### Finding the biaxial strain in the (0001) plane that sets the volume per atom of CoCuAg2 (P-6m2)

This search looks for the biaxial strain in the (0001) plane at which CoCuAg2 (P-6m2) has a volume per atom of 14.99 Å³, within 0.01 Å³. Each run uses PBE in GPAW 26.7.0. Runs are available only at -0.5, 0, +0.5 and +1 %.

Run one is at 0 % and gives 14.82 Å³. So far the result is too low. Because stretching a crystal usually gives it more volume, the search moved to +1 %. That run gave 14.99 Å³. This is within the tolerance of the target, so the search stops.